This search asks which of 9 crystals of three elements has a volume per atom of 13.338 Å³, within 0.600 Å³. We calculate the volume per atom with PBE in GPAW 26.7.0, one candidate at a time.

The following table gives the known mean atomic mass for all candidates.

```
candidate          mean atomic mass (u)
LuAsO4 (I4_1/amd)                 52.31
MnFe2Pd3 (P2/m)                   80.98
SrZrO3 (I4/mcm)                   45.37
HgAl2Se4 (I-4)                    81.49
ScGaO3 (R3c)                      32.54
TaSbSe5 (I4mm)                    99.65
Ag2CO3 (P6_3/mmc)                 45.96
ZrTiO4 (I-4m2)                    33.85
Ga3As2P (P6_3mc)                  65.00
```

Earlier results for crystals of three elements show that those with a higher mean atomic mass mostly have a larger volume per atom. This guides the choice among the candidates.

1. We start with ScGaO3, whose volume per atom comes out as 11.053 Å³.
2. To raise the value, the next candidate is ZrTiO4, with a higher mean atomic mass of 33.85 u. It gives 13.067 Å³.

This crystal reaches the target of 13.338 Å³ within the tolerance, and the search stops.